## Selecting from crystals of space group P-43m by volume per atom

Exercise: which of 15 crystals of space group P-43m has a volume per atom of 41.273 Å³, within 1.000 Å³? The volume per atom is calculated one candidate at a time with PET-OMat-S in UPET 0.3.1. Each candidate's mean atomic mass, known in advance, is given below.

| candidate | mean atomic mass (u) |
|---|---|
| Al4P3N | 26.9 |
| Ga4Sb3As | 89.9 |
| MgBe3Te4 | 70.2 |
| Na3CaYS4 | 36.2 |
| GaB3As4 | 50.2 |
| Ga3AlAs4 | 67.0 |
| AlIn3N4 | 53.4 |
| GePb7 | 190.4 |
| Si5Ge3 | 44.8 |
| Mg3Cu3As4 | 56.3 |
| RbK3Na4Te4 | 67.1 |
| Ti4Pd3PtGe4 | 83.0 |
| AlB3N4 | 14.4 |
| Al3BAs4 | 48.9 |
| Al3BN4 | 18.5 |

Among crystals of space group P-43m, a higher mean atomic mass mostly goes with a larger volume per atom, according to earlier results. The search uses this rule. Start with Ga3AlAs4. The result is 23.752 Å³. The result falls short of the target. We therefore choose GePb7, whose mean atomic mass is higher (190.4 u), and obtain 40.719 Å³. This is the required crystal. The search took two runs.